Selection from crystals that contain tungsten by formation energy

Calculations with PET-OMat-S in UPET 0.3.1 are performed on one candidate at a time to find which of 14 crystals that contain tungsten has a formation energy of −0.252 eV/atom, within 0.020 eV/atom. The mean nearest-neighbour distance of each candidate, known from earlier calculations, is listed in the following table.

```
candidate          mean nearest-neighbour distance (Å)
WP2 (C2/m)                                      2.4042
VW (R-3m)                                       2.6562
Ni4W (I4/m)                                     2.5352
WMoSi3Ge (P4mm)                                 2.6165
TiCo2W (P4/mmm)                                 2.5907
TiAl6W (C2/m)                                   2.6950
NbWSi2Ge2 (Cmmm)                                2.6978
WMo2Si6 (C222)                                  2.5638
AlW3Mo2N6 (Cm)                                  2.1080
W2Mo (C2/m)                                     2.7502
WP (Pnma)                                       2.4759
VCrW2N4 (P2/m)                                  2.1132
LaWAs3 (R-3c)                                   2.6334
NbW2C3 (P6_3/mmc)                               2.1090
```

Among crystals that contain tungsten, a larger mean nearest-neighbour distance has been found in earlier results to go mostly with a higher formation energy, and the selection was guided accordingly. A value of −0.114 eV/atom is found for the first candidate, Ni4W. The value is too high, and WP2, having a smaller mean nearest-neighbour distance of 2.4042 Å, is therefore examined. It gives −0.371 eV/atom. A straight-line estimate through the latest two results gives a mean nearest-neighbour distance of about 2.4649 Å. Of the candidates not yet calculated, WP lies nearest, at 2.4759 Å, and yields −0.356 eV/atom. After three runs, the search was concluded without a match. A mean nearest-neighbour distance between 2.4759 Å and 2.5352 Å is indicated for the sought crystal by the guiding rule and the data collected, but no untried candidate lies within that range. The nearest result was that of WP, −0.356 eV/atom.